PBE calculations in VASP 6.6.1 are used to find the strain along [1-100] under uniaxial stress at which the maximum zone-centre phonon frequency without LO shift of KYS2 (R-3m) equals 267.30 cm⁻¹ to within 0.40 cm⁻¹. Runs are available at -1.5, 0, +1.5 and +3 % and at no other settings.

The search opens with a run at 0 %, which gives 264.34 cm⁻¹. The result is too low, but a single run says nothing about which way to go. A second run at −1.5 % gives 267.23 cm⁻¹. That is within the tolerance, and the search stops here, after two runs in total.